At which share of Ca replaced by Sr does the band gap of CaCdBr4 (single layer) reach 4.553 eV, within 0.009 eV? Answered by HSE06 calculations in VASP. All structures had been relaxed with PBE before these calculations. Choice of setting is restricted to 0, 25, 50, 75 and 100 %.

The first setting, 75 %, gives 4.449 eV. The result is too low. To find the direction, a run at 50 % follows: 4.493 eV. By a linear estimate the target lies at about 16 %. Next run at 25 %, the nearest setting: 4.551 eV. This lies within tolerance. No further runs are needed.